### Tuning the density of GaN (wurtzite) by biaxial strain in the (0001) plane

Calculations with r2SCAN in GPAW 26.7.0 were used to locate the biaxial strain in the (0001) plane at which the density of GaN (wurtzite) came to 6.07 g/cm³, within 0.01 g/cm³. Only the settings -1.5, -0.75, 0, +0.75 and +1.5 % were available for the calculations.

The starting point was 0 %, with a result of 5.95 g/cm³.
The value obtained so far was too low. Since stretching a crystal usually lowers its density, the search moved to -0.75 %, which gave 6.01 g/cm³.
A straight line through the last two runs reached the target at about -1.50 %. The nearest available setting, -1.5 %, gave 6.08 g/cm³.
This met the target of 6.07 g/cm³ within the tolerance, completing the search after three runs.